We are given 11 crystals of three elements and wish to find one whose minimum direct gap lies within 0.06 eV of 2.45 eV. The minimum direct gap is computed for a single candidate at a time, with HSE06 in the unnamed plane-wave code. All geometries were taken from earlier relaxations with PBE+D3(BJ).

The mean atomic mass of each candidate is already known and is given in the table below.

| candidate | structure | mean atomic mass (u) |
|---|---|---|
| WSeS | P-6m2 | 98 |
| Li2Nb4O11 | C2/m | 33 |
| AgAsBr4 | C2/m | 84 |
| Hf2Se3S | P3m1 | 104 |
| ZrPI | P3m1 | 83 |
| HfSnS4 | P-3m1 | 71 |
| PbGeO3 | Cmcm | 66 |
| WMoSe4 | C2/m | 99 |
| LiAsBr4 | C2/m | 67 |
| Ga2TeSe | R3m | 87 |
| TaSbC2 | R3m | 82 |

Previous results for crystals of three elements suggest that a higher mean atomic mass generally accompanies a smaller minimum direct gap. The choice of candidate is guided by this.

1. Starting with AgAsBr4, the calculation gives 2.14 eV.
2. The target has not been reached, and so the next choice is TaSbC2, with a lower mean atomic mass (82 u). This gives 2.04 eV.
3. This result for TaSbC2 runs against the rule of thumb, showing that other things besides the mean atomic mass matter. The search continues. Since the value is too low, we choose HfSnS4, with a lower mean atomic mass of 71 u, and obtain 2.46 eV.

This is the crystal that meets the target of 2.45 eV, and we stop after three runs.